At which shear strain between [110] and [001] does the mean nearest-neighbour distance of GaAs (zinc blende) come to 2.448 Å, to within 0.001 Å? We answer this question with PBEsol calculations in Quantum ESPRESSO 7.5. Calculations are available only at the following settings: 0, +0.75, +1.5 and +2.25 %.

The first run, at 0 %, gives 2.452 Å. The first run was made at the extreme setting, and the value obtained is too high. Only settings on one side remain, so +0.75 % is taken next. It gives 2.448 Å. This lies within the tolerance of the target, and the search ends here after two runs.